**Search among crystals that contain aluminium for a specified effective hole mass**

The question is which of 13 crystals that contain aluminium has an effective hole mass of 0.136 mₑ, within 0.010 mₑ. Candidates were calculated one after another with PBEsol using VASP 6.6.1.

Earlier calculations have provided the minimum direct gap for each candidate. These values are given below.

| candidate | minimum direct gap (eV) |
|---|---|
| Sc4AlIn3N8 (Pm) | 1.242 |
| Al4Ga2Sb5As (Cm) | 0.467 |
| AlBAs2 (R3m) | 0.526 |
| AlBiS3 (P2_1/m) | 1.394 |
| Al4GaAs3P2 (I-4m2) | 1.427 |
| Al2GaInSbAs3 (Amm2) | 0.438 |
| AlGaIn2Te6 (P1) | 0.597 |
| AlIn5AsP5 (P3m1) | 0.457 |
| AlInAsP (Cm) | 1.020 |
| Al3Sb2As (Imm2) | 1.058 |
| Al4Sb3As (Cm) | 0.759 |
| Al2In3P5 (I-4m2) | 1.211 |
| La2YAl3O9 (Cmmm) | 3.418 |

Earlier results for crystals that contain aluminium show that those with a larger minimum direct gap mostly have a larger effective hole mass. This relation was used to guide the choice of candidates.

1. For Al2GaInSbAs3, the first candidate, the calculation gave 0.113 mₑ.
2. This result is too low, so a candidate with a larger minimum direct gap was taken next: AlBAs2, with a minimum direct gap of 0.526 eV. It gave 0.219 mₑ.
3. This result is too high, so a candidate with a smaller minimum direct gap was taken next: AlIn5AsP5, with a minimum direct gap of 0.457 eV. It gave 0.141 mₑ.

With this, the sought crystal was found after three runs in total.